Finding the biaxial strain in the (010) plane for a target mean nearest-neighbour distance in PdPt3Te4 (Cm)

The workflow varies the biaxial strain in the (010) plane for PdPt3Te4 (Cm). It stops when the calculated mean nearest-neighbour distance is within 0.0004 Å of 2.5999 Å. All runs use PBE+D3(BJ) in VASP. Runs are possible only at the following settings: -1, 0, +1 and +2 %.

The search starts at 0 %. The result is 2.6039 Å.

The current value is too high. It is known that stretching a crystal usually moves its atoms apart. The search therefore moves to −1 %, which gives 2.6001 Å.

This meets the tolerance. The workflow ends the search.